Locating the pressure that yields a desired volume per atom for Zn4SeS3 (P-43m)

The aim is a volume per atom of 18.895 Å³ (tolerance 0.100 Å³) for Zn4SeS3 (P-43m), to be reached by varying the pressure. Calculations use Stillinger-Weber in LAMMPS. Only the settings 0, 5, 10 and 15 GPa are admissible for the calculations.

At 0 GPa, the initial calculation yields 20.807 Å³.

5 GPa is chosen next because the value is too high and pressure lowers the volume per atom. This run gives 19.649 Å³.

A linear estimate from the last two points places the target near 8.3 GPa. We run the closest setting, 10 GPa, and obtain 18.854 Å³.

This value falls inside the tolerance, which concludes the search.